### Search over isotropic strain for the width of the top valence band of SiC (wurtzite)

SiC (wurtzite), width of the top valence band. Want 4.19 eV, within 0.01 eV. Will scan isotropic strain. LDA calculations in the unnamed plane-wave code. We can compute at -3, -2.4, -1.8, -1.2, -0.6 and 0 % and at no other settings.

Run 1, at 0 %, gives 3.95 eV. The value from the first run was too low. That run was already at an end of the available settings. So the search moves to the one side left. Next is -1.2 %, with 4.02 eV.

Step helped, but too small. Continued to -1.8 %. Value: 4.08 eV. A line through the last two points hits the target near -2.90 %. Closest option is -3 %. Got 4.20 eV. This is within the tolerance of the target. The search ends.